Among 10 crystals that contain niobium, I looked for one with a formation energy of −2.8656 eV/atom within 0.0900 eV/atom, calculating the formation energy with PBE in SIESTA 5.4.2 for one candidate at a time.

The following table lists the mean atomic mass, already known for every candidate.

| candidate | mean atomic mass (u) |
|---|---|
| TaNbV2O8 (Pmmm) | 41.98 |
| Ba2NbSnO6 (Pmm2) | 58.23 |
| Zr2TiNbSi4 (Pmm2) | 54.45 |
| RbCa2Nb3O10 (P4/mmm) | 37.77 |
| Nb2O5 (P2/m) | 37.97 |
| TiNb2N3 (C2/m) | 45.95 |
| Zr2TaNbSi4 (Pmmm) | 71.08 |
| NbO2F (P4/mmm) | 35.98 |
| NaNbO2 (P-3m1) | 36.97 |
| NbV2N3 (P-62m) | 39.47 |

Within crystals that contain niobium, earlier calculations show that the formation energy mostly rises together with the mean atomic mass, such that a higher mean atomic mass means a higher formation energy. The search followed this trend.

1. I started the search with Ba2NbSnO6, whose formation energy came out as −2.5952 eV/atom.
2. Since the result is above the target, the next candidate was Zr2TiNbSi4, with a lower mean atomic mass of 54.45 u. This gave −0.5000 eV/atom.
3. The result for Zr2TiNbSi4 moved away from the target, contrary to the rule of thumb, so the mean atomic mass is evidently not all that matters. I continued the search nonetheless. Since the result is above the target, the next candidate was NbO2F, with a lower mean atomic mass of 35.98 u. This gave −2.7792 eV/atom.

With this result inside the tolerance, I identified this crystal as the one sought.